This section determines, by PBE calculations in Quantum ESPRESSO 7.5, the strain along [010] under uniaxial stress that brings the volume per atom of HfTi3O8 (Immm) to 11.30 Å³ with a tolerance of 0.01 Å³. Runs may be carried out at -1, 0, +1 and +2 %, and at no other settings.

Starting at 0 % yields 11.21 Å³. The value so far is too low. Since stretching a crystal usually gives it more volume, the next setting lies on the side this indicates, and +2 % gives 11.39 Å³. On a linear estimate from the two most recent runs, the target lies near +1.0 %. A run at +1 %, the nearest available setting, gives 11.30 Å³. The result is within tolerance, which concludes the search.